In this part I wanted to find out at which share of W replaced by La the density of states near the Fermi level of W (bcc) reaches 0.381 states/eV per atom, within 0.006 states/eV per atom. To answer this I ran calculations with HSE03 in the unnamed code. Runs were possible only at 0, 3.12, 6.25 and 12.5 %, so I had to choose from these values.

My first run, at 12.5 %, gave 0.503 states/eV per atom. I began with the extreme setting, but the value it gave was too high. All remaining settings lay on one side of it. With 6.25 % I obtained 0.435 states/eV per atom. The straight line through the two most recent points meets the target at about 1.3 %, so I chose 0 % as the nearest possible setting. This gave 0.365 states/eV per atom.

Between 0 % and 6.25 % the result passes the target, so I ran 3.12 % next. This gave 0.380 states/eV per atom. Because this result is within the tolerance of the target, I did not need any further runs. If I interpolate between the runs, exactly 0.381 states/eV per atom would be reached at about 3.18 %.

Here are all the runs described above, in the order in which I carried them out.

| share replaced (%) | DOS within 0.4 eV of the Fermi level (states/eV per atom) |
|---|---|
| 12.5 | 0.503 |
| 6.25 | 0.435 |
| 0 | 0.365 |
| 3.12 | 0.380 |